At which biaxial strain in the (0001) plane does the minimum direct gap of LaAl2BiO6 (R32) come to 3.38 eV, within 0.02 eV? This is answered by r2SCAN calculations carried out in VASP 6.6.1. Calculations can be carried out only at -1, 0, +1 and +2 %.

Starting at 0 %, the result is 3.32 eV. The value is too low. To find which way to go, a run at -1 % is made, giving 3.41 eV. No setting meets the target. The target of 3.38 eV lies between the results for the neighbouring settings -1 % and 0 %, but neither result is within the tolerance. The closest is -1 %, with 3.41 eV. A straight-line interpolation between the two reaches the target at about -0.7 %.